Which of the crystals that contain silicon has the wanted band gap

Goal: a band gap of 2.67 eV, within 0.10 eV, among 11 crystals that contain silicon. The band gap comes from mBJ calculations in VASP, one candidate at a time. These calculations start from structures relaxed earlier with PBE.

Here is the mean atomic mass of each candidate, known beforehand.

```
candidate          mean atomic mass (u)
SiSn3O8 (C2/m)                       43
Mg4Zr2SiSnN8 (P1)                    34
Zr2Si2GeSnN8 (Pm)                    39
Si3N4 (I-43d)                        20
Si3GeO8 (P-4)                        24
MgZnSi2O6 (R3)                       24
Si2GeSnO8 (P1)                       31
In2SiGeO7 (Cm)                       40
Hf2SiSnO8 (Cmm2)                     53
Si5GeN8 (Pm)                         23
Zr3Si3N8 (R3)                        34
```

For crystals that contain silicon, earlier results suggest that a higher mean atomic mass mostly goes with a smaller band gap, and the choice of candidates follows this.

Starting with Si2GeSnO8, the band gap is 5.25 eV. That is too high, so the next candidate should have a higher mean atomic mass: SiSn3O8, with 43 u. It gives 2.60 eV. The search is complete after two runs, since this crystal is the one that was looked for.